Finding the share of Se replaced by S at which CdSe (zinc blende) has the lattice parameter a we want

Here is the question. At which share of Se replaced by S does the lattice parameter a of CdSe (zinc blende) reach 5.84 Å, within 0.01 Å? We answer it with PBEsol calculations in SIESTA. Nothing between the listed points is computed. The available settings are 0, 25, 50, 75 and 100 %.

First try: 75 %. That gives 5.91 Å. The value is above the target. We do not yet know the direction, so the next run is at 25 %. That gives 6.04 Å. That made things worse. So we try 100 % instead, going the other way. It gives 5.84 Å. This meets the target 5.84 Å within the tolerance. No more runs are needed.